On the choice of biaxial strain in the (100) plane that gives TiO2 (I4_1/amd) a desired volume per atom

The question here is at which biaxial strain in the (100) plane the volume per atom of TiO2 (I4_1/amd) reaches 11.19 Å³, within 0.02 Å³, and calculations with PBEsol in Quantum ESPRESSO are used to answer it. The search is confined to the settings -3, -2, -1 and 0 %, since these are the only ones at which a run can be made.

The search opens with a run at 0 %, which gives 11.33 Å³. It is known that stretching a crystal usually gives it more volume. With the current value too high, this fixes the side on which the search must continue, and the run with -2 % returned 11.06 Å³. The last two runs, joined by a straight line, suggest that the target is reached at about -1.0 %. We therefore take -1 %, the nearest setting, and obtain 11.20 Å³. This lies within the tolerance, and the search ends here.